**Target volume per atom of BaTi2PbO6 (Amm2): search over pressure**

Sought: the pressure that gives BaTi2PbO6 (Amm2) a volume per atom of 12.252 Å³, within 0.070 Å³. All runs were made with r2SCAN in VASP. No settings other than 0, 5, 10 and 20 GPa were considered in the calculations.

First, a run at 0 GPa is performed, giving 12.767 Å³.

The next run used 5 GPa, which gave 12.290 Å³. This setting was chosen on the side indicated by physics, since pressure lowers the volume per atom and the preceding value was too high.

The deviation from the target is within the tolerance. The search was therefore closed.